## Finding the right share of Ga replaced by Al for a chosen formation energy in GaInN2 (Pm)

At which share of Ga replaced by Al does the formation energy of GaInN2 (Pm) reach -0.57 eV/atom, to within 0.02 eV/atom? Calculations with LDA in SIESTA can answer that. Here the choice is restricted: a run can be set up at 0, 25, 50, 75 and 100 %, but nowhere else.

Starting at 50 %, the calculation gives -0.80 eV/atom.

Too low, then. To learn which way the value moves, a second calculation at 0 % follows, and it yields -0.58 eV/atom. That meets the target within the tolerance, so no further runs are needed.